A crystal with a mean nearest-neighbour distance of 2.732 Å, within a tolerance of 0.020 Å, is sought among 9 crystals with the half-Heusler structure. Calculations are performed one crystal at a time, with SevenNet-0 in SevenNet. The mean atomic mass of each candidate is already known and is listed below.

```
candidate  mean atomic mass (u)
TiRhAs                    75.23
InAuPd                   139.40
CeTeO                     94.57
HfCoSb                   119.73
LuHgSn                   164.76
ScCoTe                    77.16
CeSeO                     78.36
LuCdSn                   135.36
CoNiSi                    48.57
```

The choice of candidates is guided by earlier results for crystals with the half-Heusler structure, in which a higher mean atomic mass mostly goes with a larger mean nearest-neighbour distance. The search begins with ScCoTe, giving 2.628 Å. Being below the target, the result points to a higher mean atomic mass. For CeTeO (mean atomic mass 94.57 u), the calculation gave 2.904 Å. Joining the last two results by a straight line, the target corresponds to a mean atomic mass of approximately 83.72 u. The calculation for CeSeO, the nearest remaining candidate at 78.36 u, gave 2.718 Å. The result lies within the tolerance, and the crystal is taken as the one that was looked for.